I look among 11 crystals that contain germanium for one with a minimum direct gap of 2.2 eV within 0.1 eV, calculating each candidate in turn with MS2 in VASP. Earlier calculations provide the volume per atom for each candidate, as follows.

| candidate | structure | volume per atom (Å³) |
|---|---|---|
| Si3GeSn2 | Imm2 | 25.2 |
| SiGe | wurtzite | 21.4 |
| SiGe | Ama2 | 21.4 |
| CsGeCl3 | cubic perovskite | 29.2 |
| Mg2GeO4 | spinel | 10.1 |
| HfGeO4 | I-4m2 | 12.3 |
| Cs2PtGe2 | P-3m1 | 45.0 |
| Ge3N4 | P6_3/m | 12.7 |
| SiGe7 | Cmm2 | 22.5 |
| HfGeO4 | Cmmm | 11.0 |
| ZrGeO4 | Pmn2_1 | 11.2 |

Among crystals that contain germanium, those with a larger volume per atom have mostly shown a smaller minimum direct gap in earlier results. I relied on this when selecting candidates.

1. Starting with Mg2GeO4, I obtain a minimum direct gap of 3.4 eV.
2. That is too high, so I take a crystal with a larger volume per atom next: SiGe (Ama2), with 21.4 Å³. It gives 0.8 eV.
3. The last two results, joined by a straight line, suggest a volume per atom of about 15.3 Å³. I take Ge3N4 (12.7 Å³) as the nearest candidate left and get 2.1 eV.

So this crystal is the one I was looking for, found after three runs.